Which of these 13 crystals that contain indium has a band gap of 0.710 eV, give or take 0.080 eV? One candidate at a time, HSEsol calculations in VASP 6.6.1 answer that. For the structures themselves, a prior relaxation with PBE was used.

The mean atomic mass is already known for every candidate, as listed below.

| candidate | structure | mean atomic mass (u) |
|---|---|---|
| Sc2InN3 | C2/m | 41.13 |
| InCu7O4 | P2/m | 51.97 |
| InCuTe2 | P-4m2 | 108.39 |
| AlIn5N6 | R3 | 57.09 |
| AlIn2As3 | P3m1 | 80.23 |
| YAlIn2N4 | P3m1 | 50.19 |
| GaInSbN | P222_1 | 80.08 |
| ScGa2InO6 | R3 | 39.52 |
| Sc7InN8 | P2/m | 33.85 |
| Al2InAsP2 | Cm | 50.94 |
| AlIn3N4 | P3m1 | 53.43 |
| AlIn2As2P | P3m1 | 72.91 |
| Al7InAs2P6 | C2 | 39.96 |

Going by earlier results for crystals that contain indium, those with a higher mean atomic mass mostly have a smaller band gap. This guides which one to try. The first candidate is YAlIn2N4, and its band gap comes out as 1.611 eV. Since the result is above the target, I picked AlIn2As2P, with a higher mean atomic mass of 72.91 u, and got 1.037 eV. A straight line through the last two results puts the target at a mean atomic mass of about 85.85 u. Of those left, AlIn2As3 comes nearest (80.23 u), and it gives 0.706 eV. Close enough: this is the crystal that was wanted.